### Sb (R-3m): determination of the thickness of a film with (11-20) faces that yields a target work function

For Sb (R-3m), the thickness of a film with (11-20) faces is varied until the work function comes within 0.01 eV of 4.31 eV, with each setting calculated in SIESTA at the PBEsol level. Calculations can be performed only at 4.3, 8.7, 13 and 17.3 Å.

A first calculation at 17.3 Å yields 4.36 eV.

Because the first run was placed at the end of the available range and its value was too high, the search is restricted to the settings on one side. The next run uses 13 Å, and 4.31 eV is obtained. The target is thereby met within the tolerance, so no further runs are made.